# Exercise: choosing among crystals that contain aluminium by effective hole mass

Exercise: which of 16 crystals that contain aluminium has an effective hole mass of 0.682 mₑ, within 0.020 mₑ? The effective hole mass is calculated with PBE+D3 in GPAW, one candidate at a time. Below, band gap for each candidate, taken from earlier calculations.

| candidate | band gap (eV) |
|---|---|
| AlP (wurtzite) | 2.0 |
| Al4SbAs3 (Amm2) | 0.8 |
| AlInO3 (R-3c) | 2.1 |
| Al3SbAs2 (P3m1) | 0.7 |
| GaAlP2 (P3m1) | 1.6 |
| AlInS3 (R32) | 1.4 |
| AlGaTe2 (P3m1) | 0.6 |
| AlGa2InP4 (P-4m2) | 1.4 |
| Al2InAs3 (P3m1) | 0.8 |
| AlGa2In2As3P2 (Cm) | 0.5 |
| AlGa2InAs4 (Pm) | 0.4 |
| InAlN2 (P3m1) | 0.9 |
| AlGa2In2P5 (Cm) | 1.3 |
| AlGaIn2S6 (R3) | 0.9 |
| Al2InSb3 (P3m1) | 0.6 |
| Al2InP3 (P3m1) | 1.3 |

For crystals that contain aluminium, earlier results show that those with a larger band gap mostly have a larger effective hole mass, so the choice follows band gap. The first candidate is Al4SbAs3, with an effective hole mass of 0.220 mₑ. To bring the value up, we choose a larger band gap. AlInS3 has 1.4 eV and gives 0.677 mₑ. AlInS3 gives 0.677 mₑ, close enough to 0.682 mₑ. Two runs were needed.